Objective: find the biaxial strain in its plane at which the electron affinity of SnS2 (single layer) reaches 4.526 eV within 0.008 eV. Each run is a PBE0@PBE calculation in GPAW 26.7.0. The geometries are those obtained from an earlier relaxation with LDA. Runs are available only at the following settings: 0, +0.75, +1.5 and +3 %.

The initial calculation at 0 % yields 4.479 eV. The initial run, at the outermost available setting, gave a value that is too low. One side of the range is left. +1.5 % is tried next and yields 4.562 eV.

From a linear estimate the target lies at about +0.85 %. At +0.75 %, the nearest available setting, the value is 4.521 eV. This is within the tolerance, and the search ends.